**Dependence of the minimum direct gap of BaCaTi2O6 (P4mm) on biaxial strain in the (001) plane**

Calculations with PBE, performed in VASP, were used to establish at which biaxial strain in the (001) plane the minimum direct gap of BaCaTi2O6 (P4mm) came to 2.014 eV within a tolerance of 0.006 eV. The calculations were restricted to -2, -1, 0, +1 and +2 %, and no other settings were available.

A first calculation was carried out at −2 % and gave 2.139 eV. Because the opening run sat at an extreme of the range and its result exceeded the target, the search continued from the one side left open. Setting −1 % was tried next and yielded 2.117 eV. Although the previous step moved towards the target, it fell short, and a run at 0 % followed. The result was 2.079 eV. A linear estimate from the last two runs placed the target near +1.7 %. The run was made at the closest available setting, +2 %, and gave 2.013 eV. The search was completed at +2 %, where the value of 2.013 eV met the target.

The table below lists each of these runs in the order in which it was performed.

```
strain (%)  minimum direct gap (eV)
−2                            2.139
−1                            2.117
0                             2.079
2                             2.013
```